The target is an electron affinity of 4.1 eV, within 0.1 eV. The candidates are 11 films that contain oxygen. They are calculated one after the other with PBEsol in Quantum ESPRESSO. These calculations start from structures already relaxed with PBE.

For each candidate, the band gap is known from earlier calculations. The table shows these values.

| candidate | crystal structure | film | band gap (eV) |
|---|---|---|---|
| SiSnSeO3(100) | – | 9 Å, Se at the surface | 0.460 |
| Sr2ZrHfO6(001) | P2_1/c | 11.7 Å | 3.661 |
| Hf2SO3(100) | – | 10 Å, S at the surface | 1.970 |
| ZrHfTi2O8(100) | I-4m2 | 10.2 Å | 2.978 |
| Zr2Ti2SO7(100) | – | 8 Å, S at the surface | 2.719 |
| KAlMo2O8(10-10) | P-3m1 | 9.7 Å | 0.592 |
| BaSrO2(11-20) | R-3m | 9.6 Å | 1.514 |
| HfSiO4(001) | I4_1/a | 10.5 Å | 4.596 |
| ScTaO4(001) | P2/c | 5.2 Å | 2.951 |
| YAlO3(11-20) | R-3c | 10.6 Å | 3.975 |
| SnSiO4(100) | – | 9 Å, O at the surface | 1.817 |

Earlier results for films that contain oxygen show that a larger band gap mostly goes with a smaller electron affinity. This guides the choice among these candidates.

The search begins with Zr2Ti2SO7(100). The result is 4.6 eV. Too high. Next comes ZrHfTi2O8(100), whose band gap is larger at 2.978 eV. Its result is 4.1 eV. Its result lies within the tolerance of the target value, 4.1 eV. This crystal is the one sought.